Search over biaxial strain in its plane for a target ionisation energy of ZrNCl (single layer)

The task is to find the biaxial strain in its plane at which the ionisation energy of ZrNCl (single layer) reaches 6.45 eV, within 0.02 eV. This is determined by calculations with PBEsol in VASP 6.6.1. Calculations are available only at the following settings: -2.4, -1.2, 0, +1.2 and +2.4 %.

At -2.4 %, the calculated value is 6.31 eV.

Because the first run was made at an end setting and gave a value below the target, the search can continue on one side only. The next run uses -1.2 % and gives 6.38 eV.

A linear estimate from the last two points puts the target near 0.0 %. The run at 0 %, the closest available setting, gives 6.45 eV.

This is within the tolerance, and the search ends.